# Setting the band gap of TaNbAg2O6 (R3) by adjusting the biaxial strain in the (11-20) plane

The task is to find the biaxial strain in the (11-20) plane that brings the band gap of TaNbAg2O6 (R3) to 2.257 eV within 0.005 eV. I use r2SCAN in the unnamed code for each run. The settings available to me are 0, +0.8, +1.6 and +2.4 %, and nothing in between.

A first run at 0 % yields 2.308 eV. Starting from the extreme setting gave a value that is too high, so I move inward to +1.6 %. The result is 2.231 eV. From the last two points, a straight line gives roughly +1.06 %. The closest setting I can use is +0.8 %, and it gives 2.255 eV. With this I have met the target of 2.257 eV after three runs.